## The biaxial strain in its plane at which TaS2 (single layer) reaches a target work function

The task is to set the biaxial strain in its plane so that the work function of TaS2 (single layer) is 5.903 eV, give or take 0.007 eV. We use PBEsol calculations in GPAW 26.7.0. The runs are limited to -2.4, -1.2, 0, +1.2 and +2.4 %.

The first run is at +1.2 %. It gives 6.010 eV.

That is too high. To find out which way to go, we make a second run at -1.2 %. The result is 5.939 eV.

A linear estimate from the last two runs gives about -2.4 %. The closest setting we have is -2.4 %. The run there gives 5.898 eV.

This is within the tolerance of the target, so the search ends.